The question here is which of 9 crystals of space group R3m reaches a minimum direct gap of 0.209 eV, within 0.050 eV. Candidates are calculated one after the other with r2SCAN+rVV10, using VASP 6.6.1. All crystal structures in this set come from an earlier relaxation with PBEsol.

Each candidate's mean atomic mass was available from the start and is listed below.

```
candidate	mean atomic mass (u)
Zn5Se2S3	58.1
TiSiC2	25.0
ZrSiC2	35.8
SnPbTeS	121.4
BeSnAs2	69.4
Y2Sc2AlN5	36.5
Si9Ge	32.5
CdPbTeSe	131.5
HfSiC2	57.6
```

Within crystals of space group R3m, previous results show an opposite trend between the two properties: as the mean atomic mass increases, the minimum direct gap mostly decreases. The next candidate is chosen with this in mind.

The first candidate is BeSnAs2, and its minimum direct gap comes out as 0.520 eV. Too high, so the next choice is SnPbTeS, whose mean atomic mass is higher (121.4 u). The result is 0.235 eV. With this result the search is complete. It took two runs in total.